YCo2 (cubic Laves): which biaxial strain in the (111) plane gives a strain normal to the plane of 1.86 %, to within 0.20 %? Calculations with MACE-MPA-0 in MACE should answer this. We are restricted to -1.6, -0.8, +0.8 and +1.6 %. Any other setting cannot be run.

The first calculation, at +1.6 %, comes out at -1.70 %. +0.8 % next, because the value is too low and a crystal that is stretched in a plane usually gets thinner across it. Result: -0.86 %. Drawing a straight line through the last two points puts the target near -1.79 %. The closest setting on offer is -1.6 %. Result: 1.77 %. This is close enough to 1.86 %, so the search ends here, after three runs.